The task in this entry is to find, among 10 crystals of two elements, one whose formation energy is −2.6649 eV/atom within 0.1000 eV/atom. Each candidate is calculated separately with revPBE+D3(BJ) in Quantum ESPRESSO 7.5. I list the mean nearest-neighbour distance of each candidate as found in earlier calculations.

```
candidate	mean nearest-neighbour distance (Å)
CdO (rock salt)	2.3683
Mg2Pb (antifluorite)	2.9233
SiO2 (P3_121)	1.6200
SiO2 (I4_1/amd)	1.7599
Mg2Si (antifluorite)	2.6945
Mg2Ge (antifluorite)	2.7201
Mg2Sb (antifluorite)	2.9144
InSb (rock salt)	3.0183
MgO (rock salt)	2.0980
InAs (rock salt)	2.8276
```

Earlier results for crystals of two elements show that those with a larger mean nearest-neighbour distance mostly have a higher formation energy, and I use this to guide the choice.

The first candidate is Mg2Pb, and its formation energy comes out as −0.0144 eV/atom. Too high. I therefore pick SiO2 (I4_1/amd), whose mean nearest-neighbour distance is smaller at 1.7599 Å, and obtain −2.5742 eV/atom. The search is complete after two runs, since this is the crystal sought.